# Matching a required Young's modulus within crystals that contain bromine

The search covers 12 crystals that contain bromine, and ends when a candidate with a Young's modulus of 14.54 GPa, within 1.00 GPa, is found. Each PET-MAD-S 1.6 calculation is done in UPET 0.3.1. For reference, the table below lists the mean nearest-neighbour distance of every candidate from previous calculations.

\begin{tabular}{lrr}
\hline
candidate & structure & mean nearest-neighbour distance (Å) \\
\hline
Li4AgBr5 & R-3m & 2.7565 \\
KBr & CsCl type & 3.4510 \\
Cs3HBr2 & P-6m2 & 3.4863 \\
CsTlIBr & P4/mmm & 3.5530 \\
NaSr2CBr & P4mm & 2.7312 \\
Rb12IBr10Cl & C2/m & 3.5416 \\
CaHgBr3 & R3c & 2.9346 \\
CsScBr2Cl & P4/mmm & 2.8598 \\
Na4MgTe2BrCl & I4mm & 2.7749 \\
NaBr & P6\_3/mmc & 2.8913 \\
ZnCd2Br4F2 & I4/mmm & 2.3249 \\
NaSr2SiBr & P4mm & 2.9976 \\
\hline
\end{tabular}

Among crystals that contain bromine, a larger mean nearest-neighbour distance has mostly gone with a lower Young's modulus in earlier results. The search uses this to pick the next candidate.

1. Starting with Li4AgBr5, the result is 44.05 GPa.
2. Since this lies above the target, the next candidate is Rb12IBr10Cl, with a larger mean nearest-neighbour distance of 3.5416 Å. It gives 27.76 GPa.
3. The result exceeds the target, so a crystal with a larger mean nearest-neighbour distance is needed. CsTlIBr, with 3.5530 Å, gives 14.12 GPa.

That matches the target of 14.54 GPa, and the search stops after three runs.